**Screening crystals of space group Pm for longitudinal speed of sound**

Given 10 crystals of space group Pm, we look for one whose longitudinal speed of sound equals 3.841 km/s within 0.300 km/s, calculating candidates one by one with PET-OMAD-S in UPET 0.3.1.

The table lists the known mean atomic mass of every candidate.

```
candidate       mean atomic mass (u)
Al3Ga2B3N8                     22.80
MgZn2CdTe4                     97.23
AlGa4In3Sb8                   101.53
Al5InAs3P3                     47.28
Si7GeC8                        22.83
Zr3Hf5C2N6                     79.64
Mg3Cd5Hg2Se8S2                 86.60
Ga2InBAs4                      70.60
Ge5Pb3                        123.09
ZrTiTa2Si4                     76.67
```

For crystals of space group Pm, earlier results indicate that the longitudinal speed of sound is mostly lower where the mean atomic mass is higher. The choice of candidates follows this trend. Start with Zr3Hf5C2N6. The result is 6.311 km/s. The value exceeds the target, so the choice moves to a higher mean atomic mass. AlGa4In3Sb8 (101.53 u) gives 3.678 km/s. The target is met by AlGa4In3Sb8, which gives 3.678 km/s. This required two runs.